Here the biaxial strain in the (10-10) plane is varied until the basal-plane lattice thermal conductivity at 300 K of BN (wurtzite) comes to 702.9 W/(m K), allowing 10.0 W/(m K) either way. Each run is a PBEsol calculation in Quantum ESPRESSO. Runs can be set up at -2, -1, 0, +1 and +2 %, but not at any setting other than these.

The first calculation is at −2 % and yields 862.7 W/(m K).

At an end of the range, the first value was too high. There is nothing further out to try, so the search steps inward to 0 %, where the value is 706.6 W/(m K).

That is within tolerance of the target, so the search stops here.